**Screening crystals with the cubic perovskite structure that contain oxygen for a chosen value of the minimum direct gap**

To find which of 10 crystals with the cubic perovskite structure that contain oxygen reaches a minimum direct gap of 3.0 eV within 0.1 eV, the candidates are calculated one by one with PBEsol in SIESTA 5.4.2. Listed in the following table is the formation energy of each candidate, as obtained in earlier calculations.

```
candidate,formation energy (eV/atom)
LaAlO3,-3.47
TiGeO3,-2.19
GeSiO3,-1.90
BaZrO3,-3.60
HfGeO3,-2.31
AgNbO3,-2.01
NaTaO3,-2.80
GeSnO3,-1.01
KNbO3,-2.71
SrZrO3,-3.44
```

Among crystals with the cubic perovskite structure that contain oxygen, a higher formation energy has mostly gone with a smaller minimum direct gap in earlier results, and the choice of candidates follows this.

With TiGeO3 as the first candidate, the result is 2.1 eV. To bring the value up, the next candidate is SrZrO3, whose formation energy is lower at −3.44 eV/atom. The result is 3.5 eV. Linear estimation from the last two results gives a formation energy of about −2.99 eV/atom. Of the remaining crystals, NaTaO3, at −2.80 eV/atom, lies nearest, and it yields 3.0 eV. Since the result is close enough to the target of 3.0 eV, this is the crystal sought, found after three runs.